There are 8 crystals of space group R3 that contain sulfur to choose from. The aim is a lattice parameter a of 6.7137 Å, within 0.0200 Å. Candidates are calculated one after the other with PBE in SIESTA 5.4.2. Before the search, the mean atomic mass is known for all candidates. Here are the values.

```
candidate  mean atomic mass (u)
Mg2TiGeS6                  36.1
LiTi2SbS6                  41.7
TiZnSb2S6                  54.9
MgTiSb2S6                  50.8
KLiTa2S6                   60.0
AlGaIn2S6                  51.9
Li2TaNbS6                  48.0
ScAl2GaS6                  36.1
```

Among crystals of space group R3 that contain sulfur, a higher mean atomic mass mostly goes with a larger lattice parameter a. Earlier results show this. We use it to choose the next candidate.

First, ScAl2GaS6 is calculated. Its lattice parameter a is 6.2477 Å.

The value is too low. We therefore choose a crystal with a higher mean atomic mass. That crystal is TiZnSb2S6, with 54.9 u. It gives 6.7033 Å.

This crystal meets the target within the tolerance. No further candidates are needed.